### Looking through crystals that contain magnesium for the right band gap

This example shows how to search 10 crystals that contain magnesium for a band gap of 4.50 eV, to within 0.20 eV, by calculating the band gap of one candidate at a time with PBEsol in CP2K. These calculations start from crystal structures that had been relaxed with another method, namely PBE. We can make use of the mean atomic mass, which is known for every candidate and given in this table.

```
candidate            mean atomic mass (u)
MgSnO2 (Imma)                          44
Mg2SiSnO6 (R3)                         29
MgNb2Se6 (P4_2/mnm)                    76
MgZnO2 (R-3m)                          30
MgZn2HgTe4 (Cm)                       108
Mg2HfTiO6 (P4/mmm)                     37
SrLi8MgB4O12 (P2/m)                    15
MgSiO3 (C2/m)                          20
MgZnNiAu (P4/mmm)                      86
MgCo6Si3Ge3 (P-6m2)                    52
```

Earlier results for crystals that contain magnesium show that those with a higher mean atomic mass mostly have a smaller band gap. We use this to guide our choice.

First, MgZn2HgTe4: the calculation gives 0.37 eV. That is too low, so we pick a crystal with a lower mean atomic mass: Mg2HfTiO6, whose mean atomic mass is 37 u. It gives 0.47 eV. That falls short of the target, so we choose a candidate with a lower mean atomic mass, namely MgSiO3 at 20 u. The calculation gives 4.31 eV. This lies within the tolerance, so we have found our crystal after three runs.